Among 12 crystals that contain tungsten, one with a volume per atom of 17.90 Å³, within 0.10 Å³, is sought. Calculations use r2SCAN+D3(BJ) in VASP, for one candidate at a time. We already know the mean atomic mass of every candidate. The values are listed here.

```
candidate	structure	mean atomic mass (u)
ZrTaW2Se5S3	Pm	94.24
Cu2WS4	I-42m	62.74
NbW3Te8	Pm	138.77
WMoSe2S2	P-3m1	83.64
ReWMoS6	Cm	73.15
NbW3S8	Imm2	75.08
TiWSeS3	P3m1	67.81
TaWS4	Pm	82.17
WMoSe4	Pmma	99.28
NbW3SeS7	Cm	78.98
W2TeS3	Pmc2_1	98.58
W2SeS3	P-3m1	90.47
```

In earlier results for crystals that contain tungsten, the mean atomic mass and the volume per atom mostly rise together. A higher mean atomic mass thus points to a larger volume per atom. This guides the choice. The search begins with W2TeS3, which gives a volume per atom of 19.96 Å³. Too high. The next candidate should have a lower mean atomic mass. NbW3SeS7, at 78.98 u, gives 18.49 Å³. By a straight line through the last two results, the target needs a mean atomic mass of about 71.11 u. We pick ReWMoS6, whose mean atomic mass of 73.15 u is closest. It gives 17.85 Å³. This meets the target of 17.90 Å³, so the search ends here.